Goal for PtS (P4_2/mmc): find the pressure at which its mean nearest-neighbour distance reaches 2.2889 Å, within 0.0020 Å. We calculate this with TPSS in VASP 6.6.1. The available settings are limited to 0, 2.5, 5, 7.5 and 10 GPa, and the answer must be sought among these.

The first run, at 0 GPa, gives 2.3323 Å.

With the value too high and knowing that pressure usually brings the atoms closer together, we step over to 5 GPa. That run gives 2.3079 Å.

A straight line through the last two runs hits the target at about 8.9 GPa. The nearest available setting is 10 GPa, which gives 2.2876 Å.

That is within the tolerance, so the search stops here after three runs.